We wanted to find the biaxial strain in the plane normal to [001] at which CoCl2 (R-3m) had a minimum direct gap of 1.53 eV, give or take 0.01 eV. For that we ran r2SCAN+rVV10 in the unnamed plane-wave code. Only the settings -1.47, -0.29, 0 and +2.06 % are admissible for the calculations.

Our first try was at 0 %, which came out at 1.57 eV. The value so far was too high. One point could not tell us the direction, so a second run at +2.06 % was needed, and it gave 1.63 eV. From the last two runs, a linear estimate gave about -1.37 %. We could not run exactly there, so we took -1.47 % and got 1.53 eV. This result was close enough to the target of 1.53 eV, and the search ended after three runs.

The table below lists every run described above, in the order they were made.

```
strain (%)  minimum direct gap (eV)
0                              1.57
2.06                           1.63
-1.47                          1.53
```